At which pressure does the change in volume per atom of Sc2Ge2O7 (C2/m) reach −5.95 %, within 0.30 %? Calculations with HSE06 in VASP answer this. Calculations can only be carried out at the following settings: 3, 6, 9 and 12 GPa.

We start at 3 GPa. The result is −1.86 %. Next comes 9 GPa, which gives −5.31 %. It is chosen because the first run, made at the extreme setting, gave a value that was too high, so only settings on the opposite side are left to try. The result improved without reaching the target. Continuing in the same direction to 12 GPa yields −6.96 %. The settings 9 GPa and 12 GPa are neighbours, and the target of −5.95 % lies between their results, but neither result is within the tolerance. The closer of the two is 9 GPa, with −5.31 %. A straight line between the two results reaches the target at about 10.2 GPa.